**Adjusting number of layers to reach a target effective electron mass in AuBr (P4_2/ncm)**

For AuBr (P4_2/ncm), the number of layers is sought at which the effective electron mass equals 1.42 mₑ to within 0.04 mₑ. The effective electron mass is calculated with rev-vdW-DF2 using VASP. It should be recorded that runs were possible at 1, 2, 3 and 4 layers and at no other settings.

The first run, at 2 layers, gave 0.74 mₑ. As the value is too low and the direction is not yet known, a second point was calculated at 4 layers. The result was 0.61 mₑ. The direction taken was wrong. The next calculation, at 1 layer on the other side, gave 1.43 mₑ. The result agrees with the target of 1.42 mₑ within the tolerance, so no further runs are needed. The search took three runs.